A search through crystals that contain lanthanum for a specific formation energy

Out of 11 crystals that contain lanthanum, the goal is one with a formation energy of -3.2419 eV/atom, within 0.0900 eV/atom. Candidates are calculated one after another with TM in VASP 6.6.1. For each candidate, the volume per atom is known from earlier work. The table lists them.

```
candidate   structure  volume per atom (Å³)
La2MgSiO6         R-3                11.017
LaNbS4         I4_1/a                24.578
La4Sn3PbO4       I4mm                23.070
La2MgTiO6         R-3                12.125
LaZnSi       P6_3/mmc                21.871
LaSiO            R-3m                19.868
LaNbSe4        I4_1/a                28.109
LaWO4            Cmmm                14.508
La2MgGeO6         R-3                11.717
La4SnPb3O4       I4mm                23.514
La2MgHfO6         R-3                12.943
```

Earlier results for crystals that contain lanthanum show that those with a larger volume per atom mostly have a higher formation energy. That is a useful guide when choosing the next candidate.

The calculation for La4SnPb3O4, the first candidate, gives -2.2272 eV/atom.

We are above the target, so I chose LaWO4, which has a smaller volume per atom (14.508 Å³). The calculation gives -2.4943 eV/atom.

To bring the value down, the next candidate needs a smaller volume per atom. That is La2MgSiO6, with 11.017 Å³, which gives -3.3500 eV/atom.

Fitting a straight line to the last two results gives a volume per atom of about 11.458 Å³. The remaining candidate closest to that is La2MgGeO6 (11.717 Å³), and it comes out at -3.0340 eV/atom.

Here is where things stand after four runs: no match. The rule we searched by, together with what the runs gave, puts the volume per atom of the wanted crystal somewhere from 11.017 Å³ to 11.717 Å³. None of the remaining untried candidates sits in that range. Of everything computed, La2MgSiO6 came nearest, with -3.3500 eV/atom.